# Setting the Young's modulus of YSb (rock salt) through the choice of share of Sb replaced by P

At which share of Sb replaced by P does the Young's modulus of YSb (rock salt) come to 126 GPa, within 3 GPa? This is determined with PET-OMAD-S in UPET 0.3.1. Computations were restricted to 0, 25, 50, 75 and 100 %.

The calculation at 25 % comes first and gives 97 GPa. This is too low, and one run does not show which way to go, so a second run is made at 50 %. It gives 109 GPa.

A linear estimate from the last two runs puts the target at about 85 %. The nearest setting available is 75 %, which gives 128 GPa. The result matches the target of 126 GPa within tolerance, and no further runs are needed.